# Searching among crystals that contain silver for a chosen effective electron mass

The task is to find, among 16 crystals that contain silver, one with an effective electron mass of 0.46 mₑ, give or take 0.02 mₑ. Candidates are calculated one by one with PBE in GPAW.

For each candidate, the band gap has already been calculated. Those values are as follows.

```
candidate      structure  band gap (eV)
Cs3KAg2Bi2            Pm            0.7
Cs3Ag2Cl5         P4/mmm            2.4
K8Ag2Au2Bi3Sb         Cm            1.0
AlAgTe2            I-42d            1.0
AlInAg2O4            P-1            0.8
AgHgAsS3              Cc            1.2
ZnAg2SiSe4            P1            0.5
Cs3KAg2Sb2            Pm            1.1
AgPN2              I-42d            1.9
Cs2AgSbBr6         Fm-3m            0.9
NaAgGeS3            P2_1            1.3
Ag6BiSbSe6            R3            0.7
NaAgO             I4/mmm            1.3
CsAgO             I4/mmm            1.5
CuAgCl2             P3m1            0.3
K2Na3Ag3Se4           Cm            1.0
```

Previous results for crystals that contain silver suggest a useful rule: where the band gap is larger, the effective electron mass is mostly larger too. The search makes use of this. First up is AgPN2: its effective electron mass comes out at 0.43 mₑ. That is too low, so the next candidate should have a larger band gap: Cs3Ag2Cl5, with 2.4 eV. It gives 0.48 mₑ. With that result, the search has found its crystal, after two runs.